To find the thickness of a film with (100) faces at which Ag3AsS4 (Pmn2_1) attains a minimum direct gap of 2.79 eV, within 0.03 eV, we performed a series of HISS calculations with the unnamed code. The crystal structures used in these calculations had been relaxed beforehand with HSE06. Since runs are possible only at 3.9, 7.7, 11.6 and 15.5 Å, the answer is restricted to these values.

Starting at 15.5 Å, we obtain 2.69 eV. With the first run at the edge of the range giving too low a value, the search could continue in one direction only, and the run at 11.6 Å then gave 2.80 eV. This value lies within the tolerance, so the search was complete after two runs.